At which pressure does the band gap of Ca2ZrHfS6 (R3) reach 1.60 eV, within 0.01 eV? Calculations with RPBE in VASP 6.6.1 can answer this. These calculations start from structures that were already relaxed with PBE. Runs were possible at a fixed set of settings only. These were 0, 2, 4 and 8 GPa.

A first calculation at 0 GPa gives 1.67 eV.

The search began at an extreme setting. The result came out too high. Only settings on one side can bring it down, so 2 GPa is next. The new value is 1.64 eV.

A straight line through the last two runs hits the target at about 4.7 GPa. The nearest available setting is 4 GPa. It gives 1.60 eV.

The value is within the tolerance. No further runs are needed.

The following table gathers the runs described above, in the order they were done.

| pressure (GPa) | band gap (eV) |
|---|---|
| 0 | 1.67 |
| 2 | 1.64 |
| 4 | 1.60 |